### Finding the share of Se replaced by S that gives Cu2HgSnSe4 (I-42m) the right volume per atom

The question is which share of Se replaced by S gives Cu2HgSnSe4 (I-42m) a volume per atom of 21.86 Å³, within a tolerance of 0.20 Å³. Each step is a calculation with PBEsol, carried out in GPAW. Runs are available at 0, 25, 50, 75 and 100 % and at no other settings.

The search begins at 25 %, where the result is 23.39 Å³. The result lies above the target. To find out which way to go, a second run is made at 75 %, and it gives 21.75 Å³. The result sits close enough to the target to count as a hit, and the search finishes after two runs. To reach exactly 21.86 Å³, interpolation between the runs points to about 71.6 %.